Calculations with PBEsol, carried out in VASP 6.6.1 for one candidate after another, are used to find which of 15 crystals that contain tin has a volume per atom of 31.345 Å³ within 0.600 Å³.

Each candidate's mean atomic mass is known beforehand and appears in the table below.

| candidate | mean atomic mass (u) |
|---|---|
| SnPb4Te4S (C2/m) | 149 |
| SiGeSn2N4 (Pmc2_1) | 49 |
| KLaHfSnO6 (P4/mmm) | 57 |
| NiAg2Sn (Pmmn) | 98 |
| Ca2NbSnO6 (Pmm2) | 39 |
| LiCdPdSn (F-43m) | 86 |
| MoSnPbC (Pmm2) | 108 |
| Ti4Ni4Si2GeSn (Pm) | 56 |
| Cu2AgAuSn2 (P4/mmm) | 112 |
| Be2SiSnSb3As (P1) | 76 |
| Ti2HgSn (Pmmm) | 104 |
| SiSnPb2As4 (I-4) | 108 |
| GaSn4 (Ccce) | 109 |
| SrAlSn (P6_3/mmc) | 78 |
| NiCuAu2Sn2 (Immm) | 126 |

In the search that follows, one guide is the trend seen earlier for crystals that contain tin: where the mean atomic mass is higher, the volume per atom is mostly larger as well.

The first candidate is Cu2AgAuSn2, whose volume per atom comes out at 17.732 Å³. Being too low, the value points to a higher mean atomic mass. Accordingly, SnPb4Te4S (149 u) is calculated next, giving 31.261 Å³. Since this falls within the tolerance, the search is complete and this crystal is the answer.